## Finding the biaxial strain in the (001) plane that gives MgZnO2 (P4/mmm) a chosen minimum direct gap

The question is which biaxial strain in the (001) plane brings the minimum direct gap of MgZnO2 (P4/mmm) to 2.878 eV, within 0.010 eV. Calculations with PBEsol in VASP 6.6.1 answer it. The available settings are -0.75, 0, +0.75 and +1.5 %. No others can be run.

First setting: +0.75 %. Result: 2.741 eV. Too low. A probe at 0 % is needed to find the direction. It yields 2.819 eV. The linear estimate from the last two runs is about -0.57 %. The closest setting on offer is -0.75 %. The result is 2.884 eV. This matches the target within the tolerance. The search ends here.